Worked solution: a target volume per atom among crystals that contain tellurium

Problem: which of 11 crystals that contain tellurium has a volume per atom of 27.85 Å³, within 0.50 Å³? I calculate the volume per atom with MACE-MPA-0 in MACE 0.3.16, one candidate at a time. The table lists the mean atomic mass, which I already have for all candidates.

```
candidate	mean atomic mass (u)
Ag2Te (Cmce)	114
MgNi2Te3 (P6_322)	87
HgZnTe2 (Cm)	130
Mg6TeSe3S2 (Pm)	48
TlBiTeSe (C2/m)	155
CuHgTeS (P-4m2)	106
Mg2ZnHgTe3S (Pmm2)	91
LaScTe (P4/nmm)	104
HfTeS (F-43m)	113
CdHgTeS (P-4m2)	118
Co3PdTe4 (P2/m)	99
```

Earlier results for crystals that contain tellurium show that those with a higher mean atomic mass mostly have a larger volume per atom. I use this to choose the next candidate.

I start with Co3PdTe4, whose volume per atom comes out as 18.98 Å³.

Too low. I move to a higher mean atomic mass and choose TlBiTeSe (155 u), which gives 33.61 Å³.

A linear estimate from the last two results gives a mean atomic mass of about 133 u. The closest remaining candidate is HgZnTe2 (130 u), which yields 33.15 Å³.

Too high. I move to a lower mean atomic mass and choose LaScTe (104 u), which gives 27.76 Å³.

That matches the target of 27.85 Å³ within the tolerance, so I stop here.